We ask at which pressure the density of H2C7S6 (P-1) reaches 2.242 g/cm³, within 0.020 g/cm³. We answer this with rVV10 calculations in VASP 6.6.1. Calculations are available only at 0, 2, 4 and 6 GPa.

The initial setting is 0 GPa. It yields 2.050 g/cm³. The current result is too low. It is known that pressure raises the density. This points to 4 GPa, which yields 2.375 g/cm³. A linear estimate from the last two runs points to about 2.4 GPa. We run the closest available setting, 2 GPa. This yields 2.246 g/cm³. The target, 2.242 g/cm³, is thus met within the tolerance. In total the search took three runs.